## Screening crystals of four elements by elastic constant C13

We want to find, among 12 crystals of four elements, a crystal whose elastic constant C13 is 39 GPa, allowing 2 GPa. The elastic constant C13 is calculated for one candidate after another with PBE in GPAW.

Earlier calculations give the mean nearest-neighbour distance of each candidate, as listed below.

```
candidate   structure  mean nearest-neighbour distance (Å)
CaMoGeO6         P312                                 1.98
CsSnBr2Cl      P4/mmm                                 3.12
ScZnInC2        P-4m2                                 2.27
CaMgTi2P4      P4/mmm                                 2.61
Al3SbAsP         P3m1                                 2.47
KNaHI            P4mm                                 2.65
Na2TaNbO6      P4/mmm                                 2.15
Zn2HgTeSe2       P3m1                                 2.54
Cd4TeSe2S        P3m1                                 2.66
K2Si2Pb2O7        P-3                                 1.93
MgZnSeS           R3m                                 2.45
Zn4Te2SeS        P3m1                                 2.49
```

Among crystals of four elements, a larger mean nearest-neighbour distance has mostly gone with a lower elastic constant C13 in earlier results. We use this to decide which candidate to try.

We start with CsSnBr2Cl, which gives 8 GPa. Since the value is too low, we pick a candidate with a smaller mean nearest-neighbour distance. That is Zn2HgTeSe2, at 2.54 Å, which yields 29 GPa. If we draw a straight line through the last two results, the target falls at a mean nearest-neighbour distance of roughly 2.26 Å. The closest candidate left is ScZnInC2, at 2.27 Å, which yields 38 GPa. This is the crystal we were looking for, and the search ends here.